**Finding the strain along [0001] under uniaxial stress that gives CoAgO2 (R-3m) the maximum zone-centre phonon frequency without LO shift we want**

Here we're looking for the strain along [0001] under uniaxial stress that gives CoAgO2 (R-3m) a maximum zone-centre phonon frequency without LO shift of 607.7 cm⁻¹, within 1.0 cm⁻¹. The calculations are done with PBEsol in the unnamed plane-wave code. The runs are limited to -0.75, 0, +0.75 and +1.5 %, with nothing in between.

Starting at -0.75 %, we get 635.1 cm⁻¹.

Here the first run already used the outermost setting and landed too high. With only one side left to try, we take 0 %, and the result is 625.4 cm⁻¹.

If you draw a straight line through the last two points, it reaches the target near +1.37 %. So we go to +1.5 %, the closest available, and get 607.5 cm⁻¹.

This is close enough to 607.7 cm⁻¹, within the tolerance, so the search is done after three runs.